Among 13 crystals that contain silicon, one with an effective hole mass of 0.8 mₑ, within 0.1 mₑ, was searched for by calculating candidates one by one with r2SCAN in GPAW. Each structure had been relaxed with PBEsol before the present calculations.

For each candidate, the table below lists the band gap from earlier calculations.

```
candidate,structure,band gap (eV)
Si2N2O,Cmc2_1,5.61
Na2HgSiTeSe3,Cm,0.96
Si5Sn3,P-4m2,0.32
SiGe2S6,C2,1.95
ZrSiO4,Cmmm,2.03
YTaSi2O8,I-4m2,3.95
SnSiO4,Cmmm,2.95
Sr3Ga3SiGe2H3,R3,0.72
HfNiSi,half-Heusler,0.87
Li2HgSiTeSe3,Cm,1.35
SiGeO4,Cmmm,3.83
SiSnC2,P6_3mc,1.95
TiSiO4,Cmmm,1.56
```

Earlier results for crystals that contain silicon show that those with a larger band gap mostly have a larger effective hole mass, and this trend guided the choice of candidates.

1. Starting with SiGe2S6, we obtain an effective hole mass of 1.0 mₑ.
2. Being too high, the value calls for a smaller band gap. For TiSiO4, with 1.56 eV, the result is 1.8 mₑ.
3. Contrary to expectation, TiSiO4 brought the result further away. Other factors besides the band gap play a role, and the search goes on. With the value above the target, we turned to Sr3Ga3SiGe2H3, whose band gap is smaller at 0.72 eV, giving 0.4 mₑ.
4. Assuming a linear relation between the last two points, the target corresponds to a band gap of roughly 0.96 eV. Among the candidates left, Na2HgSiTeSe3 is closest at 0.96 eV, and it yields 0.9 mₑ.

This crystal is therefore the one sought, and the search ended after four runs.